Which biaxial strain in the (0001) plane gives Na2CO3 (P6_3/mmc) the wanted volume per atom

The volume per atom of Na2CO3 (P6_3/mmc) was to be brought to 12.08 Å³, within 0.01 Å³, by choosing the biaxial strain in the (0001) plane. Each run used PBEsol in the unnamed code. Runs were possible only at -1.5, -1, -0.5 and 0 %.

The first run, at 0 %, gave 12.25 Å³. The value so far was too high. Since stretching a crystal usually gives it more volume, the next run used -0.5 %, which gave 12.20 Å³. A straight line through the last two runs reached the target at about -1.70 %. The nearest available setting, -1.5 %, gave 12.09 Å³. This was within the tolerance, and the search for 12.08 Å³ ended after three runs.